## Searching among crystals that contain aluminium for a target minimum direct gap

Which of 14 crystals that contain aluminium has a minimum direct gap of 2.9 eV, to within 0.2 eV? We calculate the minimum direct gap with HSE06+D3(BJ) in VASP, one candidate at a time. Before these calculations, the structures were relaxed using PBE, which is not the method used for the values here.

The mean atomic mass is already known for every candidate and is listed below.

\begin{tabular}{lr}
\hline
candidate & mean atomic mass (u) \\
\hline
AlIn2As2P (I-4m2) & 72.9 \\
AlAs (zinc blende) & 51.0 \\
AlIn3P4 (Amm2) & 61.9 \\
AlIn2As3 (P3m1) & 80.2 \\
Al4As3P (Cm) & 45.5 \\
AlIn3As4 (Pmm2) & 83.9 \\
Al3SbAsP (P3m1) & 51.4 \\
Al2AsP (R3m) & 40.0 \\
AlIn5N6 (P3m1) & 57.1 \\
AlInSbAs (R3m) & 84.6 \\
LaAlO3 (R-3c) & 42.8 \\
AlB3N4 (R3m) & 14.4 \\
Al2GaSb3 (P3m1) & 81.5 \\
Al2SbP (R3m) & 51.7 \\
\hline
\end{tabular}

Earlier results for crystals that contain aluminium show that those with a higher mean atomic mass mostly have a smaller minimum direct gap. This guides the choice of the next candidate. We start with Al2SbP, whose minimum direct gap comes out as 1.0 eV. To bring the value up, we pick Al2AsP, whose mean atomic mass of 40.0 u is lower. This yields 2.9 eV. This is the crystal we were looking for, and the search ends here.